I looked for one of 11 crystals of space group Pmmm with a density of 5.751 g/cm³ within 0.300 g/cm³, calculating the candidates one by one with PET-OMat-S in UPET. The mean atomic mass of every candidate is already known and is listed below.

| candidate | mean atomic mass (u) |
|---|---|
| SnSiO4 | 35.13 |
| NiPtRu2 | 113.98 |
| TaCoAgRu | 112.21 |
| Mn2AlGa | 51.65 |
| Co3Ni3W2 | 90.07 |
| Al4NiPt2Ru | 82.23 |
| Ta2AlCu | 113.11 |
| Ge8Te7S | 94.14 |
| NbAlCoNi | 59.38 |
| TaCuAgPt | 136.86 |
| CuRh3 | 93.07 |

I chose candidates with one trend in mind: in earlier results for crystals of space group Pmmm, those with a higher mean atomic mass tend to have a higher density.

I started with TaCoAgRu, which came out at 12.726 g/cm³. That is too high, so the next candidate had a lower mean atomic mass: SnSiO4, at 35.13 u. It gave 5.588 g/cm³. This crystal fits the target, so no further candidates needed checking.